# Tuning the density of AuPd (R-3m) through the biaxial strain in the (10-10) plane

Which biaxial strain in the (10-10) plane brings the density of AuPd (R-3m) to 15.21 g/cm³, give or take 0.02 g/cm³? Runs with PET-MAD-S 1.6 in UPET settle it. The available runs cover 0, +1.2, +2.4 and +3.6 % and nothing in between.

A first run at 0 % returns 15.45 g/cm³.

The value so far is too high. Since stretching a crystal usually lowers its density, the next setting to try is +2.4 %, which gives 15.20 g/cm³. With the target reached within the tolerance, no further runs are needed. In total the search took two runs.